The question is at which pressure the volume per atom of ZnGeN2 (R3m) equals 11.08 Å³, to within 0.03 Å³. It is answered by PET-OMAD-S+D3(BJ) calculations carried out in UPET 0.3.1. Runs are available only at the following settings: 0, 3, 6 and 12 GPa.

The initial calculation at 0 GPa yields 11.27 Å³.

The current result is too high. It is known that pressure lowers the volume per atom. Accordingly, 3 GPa is chosen next. Result: 11.08 Å³. The result agrees with the target of 11.08 Å³ within the tolerance. The search is complete after two runs.